Question: which of 11 crystals of space group P-42m has a bulk modulus of 172 GPa, within 7 GPa? We calculate the bulk modulus with PBEsol in VASP, one candidate at a time.

Here is the volume per atom of each candidate, known from earlier calculations:

```
candidate   volume per atom (Å³)
AlGaB2P4                  15.583
Si5GeC2                   14.727
YScAl2N4                  13.073
ZnCdHg2Te4                32.745
Cd4TeSe2S                 28.736
ZnIn2Se4                  26.556
AlGaB2As4                 17.932
Zn4Te2SeS                 24.234
ScAlGa2N4                 11.836
B4AsPN2                    9.021
AlGaB2N4                   8.200
```

In earlier results for crystals of space group P-42m, volume per atom and bulk modulus mostly move in opposite directions: a larger volume per atom, a lower bulk modulus. That tells us where to look. We start with Cd4TeSe2S, which gives 51 GPa. The value falls short. A smaller volume per atom should help, so AlGaB2P4, at 15.583 Å³. It gives 116 GPa. Too low, so we go to a smaller volume per atom: B4AsPN2 (9.021 Å³), which gives 219 GPa. On a straight line through the last two points, the target needs a volume per atom of roughly 12.015 Å³. Nearest among those left: ScAlGa2N4, at 11.836 Å³. It gives 176 GPa. That matches the target of 172 GPa, so this crystal is the one, found after four runs.